Which pressure gives InB3As2N2 (R3m) a lattice parameter c of 31.67 Å, to within 0.04 Å? PET-OMat-S runs in UPET 0.3.1 settle this. Runs are possible only at the following settings: 0, 4, 8, 12 and 16 GPa.

The first run, at 4 GPa, gives 32.06 Å.

12 GPa is chosen next, because the value is too high and pressure usually shortens the lattice parameters. It gives 31.67 Å.

This matches the target of 31.67 Å within the tolerance, so the search ends after two runs.